Question: which of 11 crystals of four elements has a band gap of 3.013 eV, within 0.100 eV? We calculate the band gap one candidate at a time, using HSE06@PBE in GPAW. All calculations start from structures relaxed with r2SCAN. Known values of mean atomic mass for the candidates:

```
candidate            mean atomic mass (u)
KNaH4N2 (Pm)                         11.8
Mg2Sb3AsO12 (Cmm2)                   37.8
MgZn2TeSe2 (Cmc2_1)                  73.4
K2NbBiO6 (Fm-3m)                     47.6
Zn3CdTe3Se (R3m)                     96.3
Cs2NaBiCl6 (Fm-3m)                   71.0
K3NaTe2O6 (P-3)                      41.0
CaLaAlO4 (I4mm)                      38.6
Al3Ga2InAs6 (P31m)                   65.4
ZnCd5SeS5 (Cm)                       72.2
TaNb3N4O4 (Cm)                       48.3
```

We pick candidates using earlier results for crystals of four elements. In that group, a higher mean atomic mass mostly means a smaller band gap. The search begins with CaLaAlO4, which gives 4.892 eV. Too high. We move to a higher mean atomic mass and try ZnCd5SeS5 (72.2 u). The result is 1.928 eV. A straight line through the last two results puts the target at a mean atomic mass of about 59.9 u. Of the remaining candidates, Al3Ga2InAs6 comes nearest (65.4 u). It gives 1.501 eV. The rule of thumb fails for Al3Ga2InAs6. Its result moved away from the target, so the mean atomic mass is not the whole story. Since the value is too low, we look for a lower mean atomic mass. K3NaTe2O6 has 41.0 u. It gives 4.832 eV. A straight line through the last two points hits the target near a mean atomic mass of 54.3 u. The best remaining match is TaNb3N4O4, at 48.3 u. Its result is 3.078 eV. This is the crystal the search was after. It took five runs to find it.